Setting the density of LaAlO3 (cubic perovskite): a search over biaxial strain in the (110) plane

Search over biaxial strain in the (110) plane for LaAlO3 (cubic perovskite). Goal: density 6.599 g/cm³ ± 0.030 g/cm³. Each run uses SCAN in VASP. The available settings are limited to -3, -1.5, 0, +1.5 and +3 %.

First run, at +3 %: 6.298 g/cm³. The last result was too low. Given that stretching a crystal usually lowers its density, +1.5 % is chosen next. It yields 6.439 g/cm³.

The last two runs, joined by a straight line, put the target near -0.2 %. The run at 0 %, the closest setting available, gives 6.584 g/cm³. The result lies within tolerance. Total: three runs.